## Reaching a target lattice parameter c in TiAl3 (I4/mmm) by adjusting the pressure

For TiAl3 (I4/mmm), the aim is a lattice parameter c of 8.4566 Å, within 0.0100 Å. The pressure is varied, and each setting is calculated with PBE in CP2K 2026.2. Calculations are available only at 0, 3, 6 and 9 GPa.

A first run at 0 GPa gives 8.6125 Å. The value so far is too high. It is known that pressure usually shortens the lattice parameters. The next run therefore uses 6 GPa, which gives 8.4575 Å. This result is within the tolerance. No further run is needed.